Question: which of 13 crystals that contain cobalt has a density of 5.00 g/cm³, within 0.20 g/cm³? The density is calculated for one candidate at a time with SevenNet-0 in SevenNet 0.13.0. Listed below, the mean atomic mass of every candidate, known beforehand.

```json
[
  {"candidate": "NbCo2Ru (P4/mmm)", "mean atomic mass (u)": 78.0},
  {"candidate": "Fe2Co3Cu2Pt7 (P4mm)", "mean atomic mass (u)": 127.2},
  {"candidate": "AlGa2Co3 (P4/mmm)", "mean atomic mass (u)": 57.2},
  {"candidate": "CoNiPd2 (P-6m2)", "mean atomic mass (u)": 82.6},
  {"candidate": "YCo4Ni (P-6m2)", "mean atomic mass (u)": 63.9},
  {"candidate": "AlCo3C (Pm-3m)", "mean atomic mass (u)": 43.2},
  {"candidate": "MnCoB2 (Pmn2_1)", "mean atomic mass (u)": 33.9},
  {"candidate": "YCo5 (P6/mmm)", "mean atomic mass (u)": 63.9},
  {"candidate": "Ti2TaNbCo12 (I4/mmm)", "mean atomic mass (u)": 67.3},
  {"candidate": "CoRu2 (fluorite)", "mean atomic mass (u)": 87.0},
  {"candidate": "Co2Ni3Si10 (I4/mmm)", "mean atomic mass (u)": 38.3},
  {"candidate": "CdCoF4 (Cmmm)", "mean atomic mass (u)": 41.2},
  {"candidate": "CoNiAsP (P-3m1)", "mean atomic mass (u)": 55.9}
]
```

Earlier results for crystals that contain cobalt show that a higher mean atomic mass mostly goes with a higher density. This guides the choice of the next candidate.

1. The first candidate, CoNiAsP, gives 7.08 g/cm³.
2. Since the value is above the target, Co2Ni3Si10 follows, with its lower mean atomic mass of 38.3 u. It gives 4.84 g/cm³.

This crystal meets the target within tolerance, found after two runs. End of search.